Among 12 crystals of space group I-42d that contain sulfur, a crystal is sought whose density equals 2.93 g/cm³ to within 0.20 g/cm³. Candidates are calculated one after the other with PBEsol in VASP.

The known mean atomic masses of the candidates are listed in the table below.

| candidate | mean atomic mass (u) |
|---|---|
| WS2 | 83 |
| LiYS2 | 40 |
| AuBS2 | 68 |
| TiS2 | 37 |
| Mg2TeS | 52 |
| KInS2 | 55 |
| TlCuS2 | 83 |
| Mg2SeS | 40 |
| LiGaS2 | 35 |
| CaLa2S4 | 64 |
| AlCuS2 | 39 |
| Lu2MgS4 | 72 |

Among crystals of space group I-42d that contain sulfur, a higher mean atomic mass has mostly gone with a higher density in earlier results, and the search makes use of this.

The first candidate is KInS2, whose density comes out as 3.20 g/cm³. As the value exceeds the target, the next candidate is chosen with a lower mean atomic mass. This is Mg2TeS (52 u), which yields 3.16 g/cm³. A straight line through the last two results puts the target at a mean atomic mass of about 35 u. Of those left, LiGaS2 comes nearest (35 u), and it gives 2.97 g/cm³. This crystal is the one looked for, and no further candidates need to be examined.